Picking one of the crystals with the Heusler structure by its bulk modulus

Here is the question. Which of these 12 crystals with the Heusler structure has a bulk modulus of 187 GPa, within 4 GPa? We calculate the bulk modulus one candidate at a time, with LDA in GPAW 26.7.0. First, the known values. Earlier calculations give each candidate's mean nearest-neighbour distance, as listed here.

```
candidate,mean nearest-neighbour distance (Å)
ScGaAg2,2.778
Li2AlAg,2.641
MnCrAl2,2.531
MnCrGe2,2.516
ZrGaNi2,2.586
Cd2AgAu,2.831
Ni2AgSn,2.605
YAg2Sn,2.956
ZrZnAg2,2.784
TaGaCu2,2.587
HfZnCu2,2.606
ZrZnCu2,2.621
```

Among crystals with the Heusler structure, earlier results link the two properties. A larger mean nearest-neighbour distance mostly comes with a lower bulk modulus. That guides the next choice. The search begins with ZrZnAg2. Its bulk modulus is 139 GPa. That is too low. So we want a crystal whose mean nearest-neighbour distance is smaller. We take ZrZnCu2, with a mean nearest-neighbour distance of 2.621 Å. It gives 154 GPa. Below target. We go to MnCrAl2, with its smaller mean nearest-neighbour distance of 2.531 Å, and get 169 GPa. We fell short. So we pick MnCrGe2, which has a smaller mean nearest-neighbour distance of 2.516 Å. The result is 189 GPa. This meets 187 GPa within the tolerance. So the search has found its crystal.